## Finding the biaxial strain in its plane that gives InTe (single layer) a target band gap

At which biaxial strain in its plane does the band gap of InTe (single layer) come to 2.98 eV, within 0.04 eV? Calculations with PBE0@PBE in GPAW answer the question. The crystal structures come from an earlier relaxation with PBE. Runs exist only at the following settings: -2, -1, 0, +1 and +2 %.

We start at 0 % and obtain 2.59 eV. Too low, but one run leaves the direction unknown. We therefore run at -1 %, which yields 2.80 eV.

From a linear estimate through the last two points, the target lies near -1.9 %. We take -2 %, the nearest setting, and get 2.97 eV. That matches the target of 2.98 eV within the tolerance, and the search ends after three runs.